Search among crystals of two elements for a given Young's modulus

This section searches 9 crystals of two elements for one with a Young's modulus of 27 GPa to within 5 GPa, calculating the Young's modulus of each candidate in turn with LDA in GPAW.

For each candidate, the mean nearest-neighbour distance from earlier calculations is as follows.

| candidate | mean nearest-neighbour distance (Å) |
|---|---|
| CaB6 (Pm-3m) | 1.8435 |
| WS2 (P6_3/mmc) | 2.3849 |
| AlAs (zinc blende) | 2.4406 |
| GaP (zinc blende) | 2.3535 |
| InP (wurtzite) | 2.5158 |
| Li2Y (cubic Laves) | 3.0187 |
| LiAu3 (Cu3Au type) | 2.8072 |
| HfC (rock salt) | 2.2895 |
| ScPt (CsCl type) | 2.7973 |

In earlier results for crystals of two elements, mean nearest-neighbour distance and Young's modulus mostly move in opposite directions, with a larger mean nearest-neighbour distance corresponding to a lower Young's modulus. Candidates are chosen accordingly. The search begins with WS2, for which the calculated Young's modulus is 117 GPa. The result is too high. InP, with a larger mean nearest-neighbour distance of 2.5158 Å, follows and gives 88 GPa. By a linear estimate, the target corresponds to a mean nearest-neighbour distance of roughly 2.7911 Å. Of those left, ScPt, at 2.7973 Å, is the closest and yields 123 GPa. With ScPt the result moved away from the target. The dependence on mean nearest-neighbour distance is only approximate, and further candidates are tried. Since the result exceeds the target, the search turns to Li2Y, whose mean nearest-neighbour distance is larger, at 3.0187 Å. Its result is 24 GPa. This meets the target within the tolerance, and the search among the crystals ends here.